This search asks at which shear strain between [110] and [001] BaSrTi2O6 (P4/mmm) reaches a band gap of 1.74 eV, within 0.01 eV. GPAW 26.7.0 with PBEsol supplies the values. PBE provides the relaxed crystal structures that these calculations start from. The available runs use 0, +2.25, +4.5 and +6.75 %, and nothing lies in between.

Starting at +2.25 %, we find 1.69 eV. Too low, and with only one run we cannot yet choose a direction. At 0 %, the second run yields 1.74 eV. With this value inside the tolerance, no further run is needed.